The search covers 11 crystals of space group P3m1 and looks for a band gap of 1.13 eV ± 0.10 eV. Each candidate gets its own G0W0@PBEsol calculation in VASP. The crystal structures come from an earlier relaxation with PBE.

The mean atomic mass of each candidate, known beforehand, appears below.

```
candidate,mean atomic mass (u)
ScAlN2,24.99
Ga3InN4,47.50
NaLiS2,23.51
Zn3HgS4,65.62
ScInN2,46.95
ScBN2,20.95
ScGaN2,35.67
Na2Li2SeS3,29.38
ZnSiN2,30.37
Mg3ZnO4,25.29
Zn2TeSe,84.33
```

Earlier results for crystals of space group P3m1 show a trend: as the mean atomic mass grows, the band gap mostly falls. This trend steers the choice of the next candidate.

1. For ScInN2, the first candidate, the calculation gives 2.00 eV.
2. That is too high, so the next candidate has a higher mean atomic mass: Zn3HgS4, at 65.62 u. It gives 1.40 eV.
3. Since the value is too high, we choose Zn2TeSe, whose mean atomic mass is higher at 84.33 u. Its result is 1.15 eV.

That is within the tolerance, so this crystal is the one sought. The search stops here.